## Which of the crystals that contain indium has the mean nearest-neighbour distance we want?

Calculations with r2SCAN in VASP are made one candidate at a time, to find which of 15 crystals that contain indium has a mean nearest-neighbour distance of 2.70 Å, within 0.03 Å.

Known values of mean atomic mass for all candidates are collected below.

```
candidate	mean atomic mass (u)
InAu9Sn2 (P-6m2)	177
LiIn3Sb2Te2 (P-4m2)	106
Sm3InN (Pm-3m)	116
ScInP2 (P4/mmm)	55
VIn3O6 (R3)	49
InS (rock salt)	73
GaInCdS4 (P222)	61
In2Ag2Au3Sb3 (Pm)	140
InSbAsN (P3m1)	81
AlGaIn3As5 (R3m)	82
InAu3BiSb (Cmme)	173
AlIn3N4 (P3m1)	53
In4Ni7Au (P2/m)	89
KIn2PC (P4mm)	62
InCuSiO4 (I2_12_12_1)	39
```

For crystals that contain indium, earlier calculations suggest that the mean nearest-neighbour distance is mostly larger when the mean atomic mass is higher. The choice of candidates follows that trend.

To begin, In2Ag2Au3Sb3 is calculated. Its mean nearest-neighbour distance is 2.82 Å. Too high, then. Next is Sm3InN, whose mean atomic mass of 116 u is lower, and it yields 2.71 Å. This crystal fits, and the search ends here.